I looked for the pressure at which HSeC2 (C2/c) has a band gap of 0.84 eV, within 0.03 eV. The runs used r2SCAN+D3(BJ) in the unnamed code. Keep in mind that the settings are limited to 0, 2, 4, 6 and 8 GPa.

The first run, at 0 GPa, gave 1.10 eV. The value from the first run was too high, and that run already used an extreme setting. So the search can only go one way. 4 GPa comes next and gives 0.69 eV.

A linear estimate from the last two runs puts the target near 2.5 GPa. I used 2 GPa, the closest setting available. The result was 0.85 eV. This lies within the tolerance of the target. The search took three runs.